We seek the biaxial strain in the (001) plane at which the minimum direct gap of SnSiO4 (Cmmm) equals 2.05 eV to within 0.01 eV. The calculations use PW91 as implemented in Quantum ESPRESSO. Runs are limited to -1.5, -1, -0.5 and 0 %, and no intermediate settings are available.

We begin at 0 %, which gives 1.80 eV. A value that is too low at the outermost setting leaves only one direction for the search. The next run therefore used −1 %, and the value obtained was 1.96 eV. From the last two runs, a linear estimate puts the target at roughly −1.56 %. The run at −1.5 %, the nearest available setting, gives 2.05 eV. This agrees with the target of 2.05 eV within the tolerance, and the search ends after three runs.